On the biaxial strain in the (010) plane required for a prescribed volume per atom of ScAl2GaN4 (Cm)

This study seeks the biaxial strain in the (010) plane that brings the volume per atom of ScAl2GaN4 (Cm) to 12.10 Å³, within 0.02 Å³, by means of PBEsol calculations with CP2K. The set of settings at which runs were possible comprises 0, +0.8, +1.6 and +2.4 % and no others.

At +1.6 %, the first result is 11.97 Å³.

The current value is too low. As stretching a crystal usually gives it more volume, the appropriate next setting is +2.4 %, for which the calculation returned 12.10 Å³.

The result agrees with the target of 12.10 Å³ within the tolerance, which concludes the search.